For Ag (fcc), which isotropic strain gives a shortest interatomic distance of 2.929 Å, within 0.004 Å? I find out by running r2SCAN calculations in the unnamed plane-wave code. Keep in mind that the calculations cover just 0, +0.5, +1, +1.5, +2, +2.5 and +3 %. Values in between were not computed.

I start at 0 % and get 2.902 Å. With the value too low, I look at what we know: stretching the lattice lengthens the bonds. This points me to +0.5 %, and that run gives 2.917 Å. The linear estimate from the last two runs is about +0.90 %. I use +1 %, the nearest available setting, which gives 2.931 Å. The result lies within the tolerance, so I am done after three runs.